This page records a search among 12 crystals of space group Cm for a minimum direct gap of 1.9 eV (tolerance 0.1 eV). Calculations were done one by one with PBEsol in VASP. The mean nearest-neighbour distance of each candidate is already known from earlier calculations, and I list it in the table below.

```json
[
  {"candidate": "Cd3HgS4", "mean nearest-neighbour distance (Å)": 2.528},
  {"candidate": "CaMg2CdO4", "mean nearest-neighbour distance (Å)": 2.027},
  {"candidate": "YScAlN3", "mean nearest-neighbour distance (Å)": 2.123},
  {"candidate": "YScIn4N6", "mean nearest-neighbour distance (Å)": 2.134},
  {"candidate": "Al2GaSb3", "mean nearest-neighbour distance (Å)": 2.657},
  {"candidate": "In8AsP7", "mean nearest-neighbour distance (Å)": 2.402},
  {"candidate": "Y3Al3In2N8", "mean nearest-neighbour distance (Å)": 2.171},
  {"candidate": "Al3B3AsN5", "mean nearest-neighbour distance (Å)": 1.642},
  {"candidate": "ZrTi2Pb3O9", "mean nearest-neighbour distance (Å)": 2.015},
  {"candidate": "ScAl2N3", "mean nearest-neighbour distance (Å)": 1.916},
  {"candidate": "Al5GaSb6", "mean nearest-neighbour distance (Å)": 2.664},
  {"candidate": "Al2GaIn3As3P3", "mean nearest-neighbour distance (Å)": 2.470}
]
```

For crystals of space group Cm, earlier results point to a pattern: a larger mean nearest-neighbour distance usually comes with a smaller minimum direct gap. That is what I went by here. The first candidate is Al2GaSb3, and its minimum direct gap comes out as 0.6 eV. That is too low, so next is a crystal with a smaller mean nearest-neighbour distance: YScIn4N6, with 2.134 Å. It gives 1.5 eV. Drawing a straight line through the last two results points to a mean nearest-neighbour distance near 1.902 Å. I ran ScAl2N3, with 1.916 Å, and got 3.0 eV. From a linear estimate over the last two runs, the mean nearest-neighbour distance should be about 2.076 Å. The closest remaining candidate is YScAlN3 at 2.123 Å, which gives 0.6 eV. The linear estimate from the last two points gives a mean nearest-neighbour distance of about 2.011 Å. Of the remaining crystals, ZrTi2Pb3O9 comes closest at 2.015 Å, with 2.5 eV. Linear estimate: mean nearest-neighbour distance of about 2.049 Å. Nearest candidate left: CaMg2CdO4 (2.027 Å), result 1.9 eV. That matches the target of 1.9 eV within the tolerance, so this crystal is the one, found after six runs.